Which of these 9 films with (10-10) faces has an electron affinity of 2.8 eV, within 0.1 eV? We calculate the electron affinity for one candidate at a time, using r2SCAN+rVV10 in VASP. Before these calculations, the crystal structures had been relaxed with a different method, PBEsol. Each candidate's band gap is known from earlier calculations, as shown in this table:

| candidate | crystal structure | film | band gap (eV) |
|---|---|---|---|
| AlN(10-10) | wurtzite | 10.8 Å | 3.1 |
| SiC(10-10) | NiAs type | 5.0 Å | 0.3 |
| InN(10-10) | wurtzite | 9.2 Å | 0.5 |
| GaN(10-10) | wurtzite | 11.0 Å | 1.9 |
| Ge(10-10) | P6_3/mmc | 10.4 Å, H-capped | 0.9 |
| LiBr(10-10) | wurtzite | 14.3 Å | 5.6 |
| ScGaO3(10-10) | P6_3/mmc | 11.4 Å | 1.8 |
| MgO(10-10) | wurtzite | 14.3 Å | 3.4 |
| SnC(10-10) | wurtzite | 15.4 Å, H-capped | 1.8 |

To choose well, we use what earlier results show for films with (10-10) faces, namely that a larger band gap mostly comes with a smaller electron affinity.

We begin with ScGaO3(10-10), and the result is 3.3 eV. To bring the value down, we go to a crystal with a larger band gap: GaN(10-10), at 1.9 eV. This gives 4.0 eV. GaN(10-10) moved us away from the target, which the rule of thumb did not predict. This shows that the band gap is only part of the story. We continue the search. We are above the target, which points to a larger band gap. The next candidate is AlN(10-10), with a band gap of 3.1 eV, and it gives 2.8 eV. So the answer is AlN(10-10), with a value of 2.8 eV. That took three runs in all.